Target transverse strain for Co3Si (P6_3/mmc): a search over the strain along [1-100] under uniaxial stress

This section describes how I searched for the strain along [1-100] under uniaxial stress at which the transverse strain of Co3Si (P6_3/mmc) equals -0.405 % within 0.080 %, with calculations at the r2SCAN level in the unnamed code. Only -3, -1.5, +1.5 and +3 % can be used as settings.

A first run at +3 % results in -0.729 %. At this point the result was too low. It is known that a crystal that is stretched in one direction usually shrinks across it, so the next run used +1.5 % and gave -0.374 %.

This falls within the tolerance, which ends the search after two runs. An interpolation between the runs places exactly -0.405 % at about +1.63 %.